### Identification of a crystal with a prescribed density among crystals of two elements

Among 16 crystals of two elements, a crystal with a density of 3.819 g/cm³ within 0.300 g/cm³ is sought. The candidates are calculated one after another with optPBE-vdW in VASP 6.6.1.

The table below lists the known mean atomic mass of each candidate.

```
candidate	mean atomic mass (u)
VW (Fd-3m)	117
BP (zinc blende)	21
GaAs (zinc blende)	72
CO (zinc blende)	14
SnS2 (CdI2 type)	61
NiCu2 (I4/mmm)	62
Cu2Ag (I4/mmm)	78
SiTe2 (Ibam)	94
HfSe2 (CdI2 type)	112
HfO2 (Pca2_1)	70
MnAl2 (P4/mmm)	36
CdO (CsCl type)	64
MoGe2 (I4/mmm)	80
Ge3C (P-4m2)	57
BN (wurtzite)	12
NbS2 (R3m)	52
```

The choice of candidates was guided by earlier results for crystals of two elements, according to which those with a higher mean atomic mass mostly show a higher density.

The search is begun with VW, giving 13.101 g/cm³. The value is too high, and BP, having a lower mean atomic mass of 21 u, is therefore examined. It gives 2.920 g/cm³. Linear estimation based on the previous two results points to a mean atomic mass of about 29 u. Accordingly, MnAl2, with 36 u, is calculated next, giving 3.739 g/cm³. This crystal is therefore the one that was sought, and the search was concluded after three runs.